## Biaxial strain in the (0001) plane needed for the target mean nearest-neighbour distance of LuTlPI (R3m)

At which biaxial strain in the (0001) plane does the mean nearest-neighbour distance of LuTlPI (R3m) come to 2.845 Å, within 0.002 Å? We answer this with PBE+D3(BJ) calculations in SIESTA 5.4.2. Only the settings -3.6, -2.4, -1.2 and 0 % are available for runs.

Starting at 0 % gives 2.872 Å. The value so far is too high. Since stretching a crystal usually moves its atoms apart, the next run used -2.4 %, which gave 2.844 Å. This is close enough to the target, and the search ends after two runs. Interpolated between runs, exactly 2.845 Å corresponds to about -2.31 %.